**A search over share of Si replaced by Sn for a chosen lattice parameter a of SiC (wurtzite)**

To find the share of Si replaced by Sn at which SiC (wurtzite) had a lattice parameter a of 3.0770 Å, within 0.0200 Å, a series of PBEsol calculations was run in VASP. Runs could be performed only at 0, 16.7, 66.7, 83.3 and 100 %.

A first run was made at 16.7 % and gave 3.1534 Å. Too high a value had been obtained, and with only one run the direction was unclear. At 66.7 %, the second run gave 3.3910 Å.

Drawing a straight line through the last two results placed the target near 1 %. The closest setting available was 0 %, and it gave 3.0775 Å. That value was close enough to 3.0770 Å, and no further runs were made. In total the search took three runs.